### Target formation energy: candidates among crystals of space group I-42m

The task is to find a formation energy of -0.61 eV/atom, within 0.10 eV/atom, among 9 crystals of space group I-42m. Candidates are calculated one at a time using PBE in VASP.

The table lists the mean nearest-neighbour distance for each candidate, taken from earlier calculations.

| candidate | mean nearest-neighbour distance (Å) |
|---|---|
| HfCu4S4 | 2.3535 |
| CoCu2SiTe4 | 2.5632 |
| NaLaTi2O6 | 2.0770 |
| BaHf2PbO6 | 2.2319 |
| Zr2HfTiSe8 | 2.5859 |
| Na3NbO8 | 1.7717 |
| HfTi3O8 | 1.9064 |
| MnCu2SnO4 | 2.0523 |
| SrTi2PbO6 | 2.1241 |

Earlier results for crystals of space group I-42m show that those with a larger mean nearest-neighbour distance mostly have a higher formation energy. This guides the choice of candidates. The calculation for HfTi3O8, the first candidate, yields a formation energy of -3.09 eV/atom. Since the value is below the target, we turn to CoCu2SiTe4, with a larger mean nearest-neighbour distance of 2.5632 Å. It returns -0.02 eV/atom. The straight line through the last two results reaches the target at a mean nearest-neighbour distance of about 2.4370 Å. Next is HfCu4S4, whose mean nearest-neighbour distance of 2.3535 Å is nearest, and the result is -0.60 eV/atom. This is within the tolerance, so this crystal is the one sought.